# Finding a crystal with a set maximum zone-centre phonon frequency without LO shift among crystals of space group Fd-3m

Among 12 crystals of space group Fd-3m, we looked for a maximum zone-centre phonon frequency without LO shift of 132.1 cm⁻¹ to within 20.0 cm⁻¹, calculating one candidate at a time with PET-OMat-S in UPET.

Values of volume per atom for all candidates were available from earlier calculations:

```
candidate  volume per atom (Å³)
MgCd                     21.934
HfS2                     23.231
LiGa                     15.096
Zn3O4                    11.130
Hg2Re2O7                 13.106
La2V2O7                  12.943
Mn2Re2O7                 12.096
LiAl                     15.917
NaSb                     28.233
AuO2                     16.924
RbRu2O6                  14.565
Y2Ti2O7                  11.940
```

Among crystals of space group Fd-3m, a larger volume per atom had mostly gone with a lower maximum zone-centre phonon frequency without LO shift in earlier results, and we chose candidates accordingly.

1. First calculated was Hg2Re2O7, with a maximum zone-centre phonon frequency without LO shift of 639.5 cm⁻¹.
2. This was too high, so a crystal with a larger volume per atom came next: HfS2, whose volume per atom is 23.231 Å³. It gave 326.5 cm⁻¹.
3. Since the result was too high, we chose NaSb, with a larger volume per atom (28.233 Å³). Its result was 144.2 cm⁻¹.

It was within the tolerance, so this crystal was the one sought and the search stopped.